I go through 8 crystals of space group Immm that contain molybdenum one by one, calculating the Drude plasma energy with PBEsol in VASP 6.6.1, until one is within 0.08 eV of 5.65 eV.

Earlier calculations give the following volume per atom for the candidates:

| candidate | volume per atom (Å³) |
|---|---|
| VMo3 | 14.72 |
| NbMo3 | 15.82 |
| NbMoB4 | 8.85 |
| Pd2Mo | 14.52 |
| WMo3 | 15.45 |
| TiMo3 | 15.29 |
| CoMo3 | 14.21 |
| TaMo3 | 15.85 |

For crystals of space group Immm that contain molybdenum, earlier results suggest that the Drude plasma energy is mostly higher where the volume per atom is larger. I pick candidates on that basis.

I begin with VMo3 and get 7.40 eV. That is above the target. I move to a smaller volume per atom and take CoMo3 (14.21 Å³), which gives 5.67 eV. This is the crystal I was looking for, and the search ends after two runs.